For TaCu3S4 (P-43m), we want the share of S replaced by Se that gives a lattice parameter a of 5.4950 Å within 0.0090 Å. Calculations with r2SCAN in VASP settle this. Runs are possible only at the following settings: 0, 25, 50, 75 and 100 %.

Our first run is at 25 %. It yields 5.5375 Å.
This is too high, and one run does not tell us which way to go. A second run at 75 % gives 5.6273 Å.
A straight line through the two latest results hits the target at about 1 %. The closest setting is 0 %, with a result of 5.4953 Å.
The result lies within the tolerance, and the search is done after three runs.